This search asks at which biaxial strain in the (001) plane ZrHfTi2O8 (C222) reaches a strain normal to the plane of 0.81 %, within 0.20 %. The unnamed code with PBEsol+U supplies the values. The available runs use -1.5, -0.75, +0.75 and +1.5 %, and nothing lies in between.

We start at +0.75 % and obtain -0.89 %.

At this point the value is too low. The next run uses -1.5 %, because a crystal that is stretched in a plane usually gets thinner across it, and it gives 1.79 %.

A linear estimate gives about -0.68 %. Since -0.75 % is the nearest available setting, we run it and get 0.89 %.

This meets the target of 0.81 % within the tolerance, after three runs in total.